Search across 11 crystals of four elements. Target isotopically pure lattice thermal conductivity at 300 K: 6.51 W/(m K) ± 1.00 W/(m K). Each candidate is run with PET-OMat-S in UPET 0.3.1.

For each candidate, Debye temperature is already known from earlier calculations:

```
candidate           elastic Debye temperature (K)
Cd5HgTe4Se2 (P3m1)                          156.9
MgGaInO4 (Imma)                             488.6
Al2In2BiP3 (Amm2)                           282.1
MgAlInO4 (R3m)                              555.6
GaCuHg2S4 (I-4)                             235.0
MgCdSeS (P3m1)                              232.3
ScAl2GaN4 (I-4)                             654.4
Zn5TeSeS3 (R3m)                             286.5
Al3GaIn2P6 (P3m1)                           397.1
GaIn2Cu3O6 (C2/m)                           383.3
Ba2TaAlO6 (Fm-3m)                           490.8
```

Among crystals of four elements, earlier results link a higher Debye temperature to a higher isotopically pure lattice thermal conductivity at 300 K in most cases. The search uses this to pick the next candidate.

1. ScAl2GaN4 is run first and gives 41.68 W/(m K).
2. This is too high, so a crystal with a lower Debye temperature comes next: GaCuHg2S4, whose Debye temperature is 235.0 K. It gives 1.28 W/(m K).
3. Straight-line estimate for Debye temperature: 289.3 K. Of the remaining crystals, Zn5TeSeS3 (286.5 K) comes closest. Result 7.03 W/(m K).

Target met. This crystal ends the search after three runs.